The search described below seeks the pressure at which MgSiO3 (Cmcm) has a minimum direct gap of 7.781 eV, within 0.010 eV, with every run done with TASK in VASP 6.6.1. Before these calculations, all structures were relaxed with HSE06. Runs are available at 0, 1.5, 3 and 4.5 GPa and at no other settings, which means the setting in question can only be one of these.

At 0 GPa, the first value obtained is 7.610 eV. The first run sat at one end of the available settings, and its value came out too low. That left settings on one side only, so the search moved to 3 GPa, which gave 7.774 eV. The result is within the tolerance of the target, which concludes the search.